Here's the question. We have 11 crystals of space group Imma. Which one has a formation energy of -1.70 eV/atom, within 0.10 eV/atom? We calculate the formation energy with PBE+U in VASP, one candidate at a time. Here's the mean atomic mass of each candidate. That part is known already.

| candidate | mean atomic mass (u) |
|---|---|
| MnAgMoO4 | 46.11 |
| LiCoSnO4 | 35.51 |
| Li2VNiF7 | 23.32 |
| RbNaVF6 | 30.38 |
| KZnFeF6 | 30.48 |
| K2FeCoF7 | 29.63 |
| KMnZnF6 | 30.38 |
| GdAg3Si2 | 89.50 |
| LiNiCuF4 | 29.31 |
| EuNi3C | 68.01 |
| RbGaNiF6 | 36.43 |

Earlier results for crystals of space group Imma show a pattern. Those with a higher mean atomic mass mostly have a higher formation energy. We use that to pick the next candidate.

Let's begin with Li2VNiF7. We get -2.91 eV/atom. Too low. So next we want a higher mean atomic mass. That's MnAgMoO4, at 46.11 u. It gives -1.63 eV/atom. So this is the crystal we were looking for.